At which strain along [001] under uniaxial stress does HfO2 (P4_2/nmc) have a band gap of 4.711 eV? Tolerance 0.004 eV. Runs use PBE in Elk 10.4.9. Note on geometry. Relaxed earlier with PBEsol, a different method. Settings are limited to -1, 0, +1 and +2 %. Other values cannot be run.

Started at 0 %. Result: 4.680 eV. Value too low so far. Direction unknown, so tried -1 %. Got 4.639 eV.

By a straight line through the last two points, the target lies at about +0.8 %. The run at +1 %, the closest setting available, gives 4.712 eV. This is within the tolerance of the target. The search ends.